Looking for the strain along [100] under uniaxial stress that gives B3AsP2 (I-4m2) the wanted maximum zone-centre phonon frequency without LO shift

This search looks for the strain along [100] under uniaxial stress that brings the maximum zone-centre phonon frequency without LO shift of B3AsP2 (I-4m2) to 797.6 cm⁻¹ (tolerance 0.6 cm⁻¹). Calculations use r2SCAN in VASP 6.6.1. The available settings are limited to -1, -0.5, 0, +0.5 and +1 %, and the answer must be sought among these.

We started at 0 % and got 793.0 cm⁻¹. Below target. A second run at +1 % should show the direction. It gives 787.1 cm⁻¹. The linear estimate says about −0.78 %. We ran the nearest available setting, −1 %, and got 798.9 cm⁻¹. With the target between −1 % and 0 %, the next run is at −0.5 %. It gives 795.9 cm⁻¹. No setting hits the target. −1 % and −0.5 % are neighbours and their results bracket 797.6 cm⁻¹, yet both miss the tolerance. Best of the two is −1 % with 798.9 cm⁻¹. Interpolating linearly, the target would be reached at about −0.78 %.